Problem: at which strain along [0001] under uniaxial stress does the volume per atom of Ru4Ge3C (R3) reach 14.279 Å³, to within 0.007 Å³? This is answered by calculations with optB88-vdW in VASP. Calculations can only be run at the following settings: 0, +0.5, +1 and +1.5 %.

A first calculation at +0.5 % yields 14.192 Å³.

The current result is too low. Given that stretching a crystal usually gives it more volume, +1.5 % is the sensible next choice, and it yields 14.280 Å³.

That is close enough to the target, so we stop here.

Interpolation between the runs puts the exact value of 14.279 Å³ at about +1.489 %.